## The effective hole mass of crystals of space group R3m that contain oxygen and the search for a target value

Which of 11 crystals of space group R3m that contain oxygen has an effective hole mass of 0.4 mₑ, within 0.1 mₑ? To answer this, we run PBEsol calculations in Quantum ESPRESSO, one candidate at a time. The table below lists the minimum direct gap for each candidate, taken from earlier calculations.

```
candidate    minimum direct gap (eV)
CsLiTa2O6                        2.7
SrMgSO                           2.2
Ca2ZrTiO6                        2.9
LaTa3Pb3O12                      3.0
BaMgSO                           2.5
CaMgSO                           2.1
Sc3PO7                           4.9
ZrTiPb2O6                        2.7
CsBrO3                           3.9
BaAlInO4                         2.2
CuSbSeO                          1.0
```

The choice follows a trend from earlier results. In crystals of space group R3m that contain oxygen, the effective hole mass is mostly larger when the minimum direct gap is larger. The first candidate is BaAlInO4, and its effective hole mass is 3.4 mₑ. With the result above the target, we turn to a smaller minimum direct gap. The candidate CuSbSeO has a minimum direct gap of 1.0 eV and gives 0.4 mₑ. The result falls within the tolerance, so this is the crystal the search is after.